Crystals that contain copper: selection by minimum direct gap

Which of 10 crystals that contain copper has a minimum direct gap of 2.99 eV, within 0.08 eV? To answer this, the minimum direct gap is computed with HISS, using the unnamed code, for one candidate at a time. From earlier calculations, the volume per atom is known for every candidate. The values are shown below.

```
candidate   structure  volume per atom (Å³)
ScZnCuSe3          Cm                  24.0
Cu2ZnSnSe4      I-42m                  23.1
ZnAlCuSe3          Cm                  22.1
Ga2Cu2Se3S         C2                  21.0
AlCu2BS4          I-4                  16.2
ScCuTe2         I-42d                  30.8
ZnInCuSe3          Cm                  23.9
CaCuAs       P6_3/mmc                  20.0
Al2Cu2SeS3         C2                  19.3
SrCuSeF        P4/nmm                  18.3
```

For crystals that contain copper, earlier results show a general trend: where the volume per atom is larger, the minimum direct gap is mostly smaller. This trend guides the choice.

Starting with ScCuTe2, the search obtains a minimum direct gap of 2.32 eV. This is too low, so the next candidate should have a smaller volume per atom: ScZnCuSe3, with 24.0 Å³. It gives 2.68 eV. A straight line through the last two results places the target at a volume per atom of about 18.1 Å³. Of the remaining candidates, SrCuSeF comes nearest, with 18.3 Å³, and it gives 2.95 eV. This is close enough to the target of 2.99 eV, and the search among the crystals ends here.